### Finding the share of Cu replaced by Ni that sets the formation energy of Cu3Sn (Pmmn)

We seek the share of Cu replaced by Ni that brings the formation energy of Cu3Sn (Pmmn) to −0.141 eV/atom. The tolerance is 0.008 eV/atom. Calculations use r2SCAN in VASP 6.6.1. Calculations are available only at 0, 16.7, 50 and 100 %.

The first run, at 0 %, gives 0.028 eV/atom. The search began at an end of the available settings. That result exceeds the target. The next candidate is 16.7 %, on the only side left. It yields 0.002 eV/atom. The direction is right. The step was not large enough, so we continue to 50 %. It gives −0.052 eV/atom. Still short of the target. A run further on, at 100 %, yields −0.136 eV/atom. The tolerance is met, and the search ends here.